### Matching a wanted maximum zone-centre phonon frequency without LO shift within crystals with the half-Heusler structure

One candidate at a time, LDA calculations in SIESTA 5.4.2 give the maximum zone-centre phonon frequency without LO shift of 14 crystals with the half-Heusler structure, until one reaches 331.35 cm⁻¹ within 7.00 cm⁻¹.

The table lists the volume per atom of every candidate, taken from earlier calculations.

```
candidate  volume per atom (Å³)
ScNiSb                    17.87
ZrCoSb                    17.89
AlCuIr                    14.57
ScNiP                     14.37
LiHgN                     12.71
VCoSi                     12.58
TaFeSb                    16.71
VFeSb                     15.40
TiNiGe                    14.27
ZnGaAu                    17.83
NbFeSb                    16.86
CdAuSb                    22.74
LiGaAu                    17.61
ZrCoBi                    18.95
```

Previous work on crystals with the half-Heusler structure shows that their volumes per atom and maximum zone-centre phonon frequencies without LO shift mostly move in opposite directions, which guides the selection.

We begin with TaFeSb. Its maximum zone-centre phonon frequency without LO shift comes out as 286.16 cm⁻¹.

The result is below the target. We turn to AlCuIr, whose volume per atom is smaller at 14.57 Å³, and obtain 294.84 cm⁻¹.

The last value is too low. A smaller volume per atom points to LiHgN, at 12.71 Å³, which gives 330.00 cm⁻¹.

The search stops here, since this crystal meets the requirement. It took three runs.